### Finding the share of S replaced by Te that gives PbS (rock salt) a chosen density

The question here is at which share of S replaced by Te the density of PbS (rock salt) reaches 7.61 g/cm³, to within 0.03 g/cm³. We answer it with PBEsol calculations in CP2K. The set of possible runs is fixed: 0, 25, 50, 75 and 100 %.

The search begins with a run at 100 %, giving 7.98 g/cm³. With the first run at the end of the available range and its result too high, the search can only move one way. Next is 50 %, which gives 7.63 g/cm³. This meets the target of 7.61 g/cm³ within the tolerance, so no further runs are needed.